Target: minimum direct gap of 1.70 eV (tolerance 0.09 eV). Candidates: 10 crystals that contain yttrium. Method: PBEsol, ABINIT 10.8.3, one candidate per run.

For each candidate, the formation energy from earlier calculations is listed below.

| candidate | structure | formation energy (eV/atom) |
|---|---|---|
| YScH6O6 | P-6 | -1.9729 |
| YScGaN3 | P3m1 | -1.3150 |
| LuYO3 | P2_1/m | -3.5813 |
| YNbO4 | P2_1 | -3.1779 |
| Y3ScAl4In4N12 | P3m1 | -0.9052 |
| Y2VInO7 | Cm | -2.7910 |
| YGaO3 | Pnma | -2.8173 |
| YAl2InN4 | R3m | -0.9220 |
| Y3TaO7 | Cmme | -3.2641 |
| YAlN2 | P3m1 | -1.3479 |

In earlier results for crystals that contain yttrium, formation energy and minimum direct gap mostly move in opposite directions: a higher formation energy means a smaller minimum direct gap. This informs which candidate is tried.

Candidate 1: YScH6O6, result 4.10 eV. The value is too high. Y3ScAl4In4N12, whose formation energy is higher at -0.9052 eV/atom, is calculated next and gives 1.68 eV. The crystal sought has been found, after two runs.